A target formation energy among crystals that contain scandium

We search among 11 crystals that contain scandium for one with a formation energy of -0.8073 eV/atom within 0.0900 eV/atom, computing one candidate at a time with PBE in CP2K.

Earlier calculations give the volume per atom for every candidate, as the following table shows.

```
candidate   structure  volume per atom (Å³)
La2ScAlO6         R-3                  12.4
ScS         rock salt                  17.6
Lu2YScO6       P4/mmm                  14.7
LaScNb2O8         I-4                  12.9
ScBO3            R-3c                  10.3
ScAl2InO6          R3                  10.3
ScAl2In2N5        R3m                  13.6
Y2ScAlN4       I4/mmm                  12.8
LuScB2O6          R-3                  10.9
YScGa4N6           Cm                  13.2
ScNbSi4        I4/mmm                  17.6
```

Earlier results for crystals that contain scandium show that those with a larger volume per atom mostly have a higher formation energy. This guides the choice of the next candidate.

The first candidate is ScBO3, and its formation energy comes out as -3.0042 eV/atom.

To raise the result, we pick ScAl2In2N5, whose volume per atom is larger at 13.6 Å³. The calculation gives -0.7638 eV/atom.

That is within the tolerance, so the search has found its crystal.